For Mn (Fmmm), we want a lattice parameter b of 4.00 Å (within 0.01 Å) and ask which pressure gives it. Calculations with PBE in Quantum ESPRESSO were used to find out. The calculations could be done at 0, 5, 10, 15 and 20 GPa only.

The first run, at 10 GPa, gives 3.92 Å.

Our current value is too low. From physics we expect that pressure usually shortens the lattice parameters. Following that, we chose 0 GPa, and it gave 4.00 Å.

That is within the tolerance, so the search stops here.